At which pressure does Pd4S5F3 (Imm2) attain a volume per atom of 16.7 Å³ (tolerance 0.2 Å³)? This is addressed with CHGNet 0.3.0 calculations performed in the chgnet package. Calculations are available only at the following settings: 0, 3, 6, 9 and 12 GPa.

Starting at 0 GPa, the calculation returns 18.9 Å³.

It is known that pressure lowers the volume per atom. As the value so far is too high, the search moves to 3 GPa, which gives 16.7 Å³.

With this result inside the tolerance, the search concludes after two runs.